Biaxial strain in the (001) plane required for a target minimum direct gap in MgO (rock salt)

For MgO (rock salt), the biaxial strain in the (001) plane is sought at which the minimum direct gap equals 4.67 eV to within 0.01 eV. The runs are done with PBE in GPAW 26.7.0. The available settings are limited to -2.4, -1.6, -0.8 and 0 %.

The run at −0.8 % comes first and gives 4.51 eV. Too low, but the direction is not yet known, so the next run is at −1.6 %. It gives 4.59 eV.

A linear estimate from the last two results puts the target near −2.40 %. The closest setting is −2.4 %, which gives 4.67 eV. The target of 4.67 eV is met within the tolerance, and the search is complete.